Runs with HSE06@PBE in GPAW 26.7.0 are used to locate the biaxial strain in the (001) plane at which the minimum direct gap of GaN (zinc blende) equals 2.86 eV, within 0.02 eV. The crystal structures were relaxed beforehand with PBEsol. Runs can be set up at -2.4, -1.2, 0, +1.2 and +2.4 %. Intermediate settings are not possible.

First run at 0 %: 3.03 eV. Above target. To find the direction, a second run at -2.4 %: 3.12 eV. Moving the other way, to +1.2 %, gives 2.86 eV. The target was 2.86 eV, and this result is within tolerance. Done.